Among 13 crystals that contain oxygen, I searched for the one whose shear modulus is 55.25 GPa, with a tolerance of 2.00 GPa. I calculated the shear modulus for each candidate in turn using MACE-MPA-0 in MACE.

From earlier calculations, I already knew the formation energy of each candidate. These values are listed here:

```json
[
  {"candidate": "ZrSi2GeO8 (Pm)", "formation energy (eV/atom)": -2.60},
  {"candidate": "Al2CuAgO4 (P-6m2)", "formation energy (eV/atom)": -2.15},
  {"candidate": "BaMg2Hg3O6 (C2/m)", "formation energy (eV/atom)": -1.62},
  {"candidate": "NaLaTa2O6 (Fm-3m)", "formation energy (eV/atom)": -2.88},
  {"candidate": "Gd2AlGaO6 (C2/m)", "formation energy (eV/atom)": -2.95},
  {"candidate": "KSrNb2O6 (P4/mmm)", "formation energy (eV/atom)": -2.79},
  {"candidate": "MgSeO4 (Cmcm)", "formation energy (eV/atom)": -1.58},
  {"candidate": "SmTiSO2 (P4/mmm)", "formation energy (eV/atom)": -2.52},
  {"candidate": "Rb6AlGaO6 (Cm)", "formation energy (eV/atom)": -1.84},
  {"candidate": "ZrHfTiGeO8 (P2)", "formation energy (eV/atom)": -3.01},
  {"candidate": "ScCuSn2O6 (R3)", "formation energy (eV/atom)": -1.98},
  {"candidate": "Sr2MgReO6 (Fm-3m)", "formation energy (eV/atom)": -2.61},
  {"candidate": "ZrTi5O6 (P-6)", "formation energy (eV/atom)": -2.50}
]
```

Earlier results for crystals that contain oxygen show that those with a higher formation energy mostly have a lower shear modulus. I used this to guide my choice. The search started with Al2CuAgO4, whose shear modulus turned out to be 72.21 GPa. The value was too high. I therefore picked Rb6AlGaO6, with a higher formation energy of -1.84 eV/atom, and got 11.74 GPa. The straight line through the two most recent results meets the target at a formation energy of about -2.06 eV/atom. The nearest candidate still left was ScCuSn2O6 (-1.98 eV/atom), which gave 56.07 GPa. So this is the crystal I was searching for, and I stopped at this point.